The aim is to identify which of 13 crystals that contain selenium has a minimum direct gap of 1.597 eV within 0.050 eV. Candidates are calculated one after another with PBE+D3(BJ) in VASP 6.6.1. The following table lists the volume per atom of every candidate, as known from earlier calculations.

| candidate | volume per atom (Å³) |
|---|---|
| LiNbSe2O7 (Cmcm) | 13.427 |
| Sb4Se3S3 (Pmc2_1) | 24.651 |
| Zn2SeS (Pmn2_1) | 21.045 |
| AlGaIn2Se6 (Cm) | 26.666 |
| As2Se2S (Cm) | 22.170 |
| Zn2SeS (P-4m2) | 21.008 |
| Bi2Sb2Te4SeS (Cm) | 30.142 |
| Sn5Se2S8 (P-3m1) | 23.103 |
| Zn4TeSe2S (P3m1) | 23.175 |
| Bi2Se3 (C2/c) | 27.746 |
| BiSbTeSe2 (R-3m) | 28.880 |
| Ga2In4Se5S (Cm) | 27.082 |
| PtSn2SeS5 (Cm) | 21.454 |

In earlier results for crystals that contain selenium, the minimum direct gap is mostly smaller when the volume per atom is larger. The selection of candidates is based on this.

For AlGaIn2Se6, the first candidate, the calculated minimum direct gap is 1.213 eV.

A smaller volume per atom is sought in the next candidate because the last result lies below the target. This leads to Sb4Se3S3, with 24.651 Å³, which gives 0.943 eV.

The calculation of Sb4Se3S3 does not follow the rule of thumb, as the result moved away from the target. Other factors besides the volume per atom are thus involved, and the search continues. A smaller volume per atom is sought in the next candidate because the last result lies below the target. This leads to Zn2SeS (P-4m2), with 21.008 Å³, which gives 1.627 eV.

With this result inside the tolerance, the crystal is identified as the one sought, after three runs.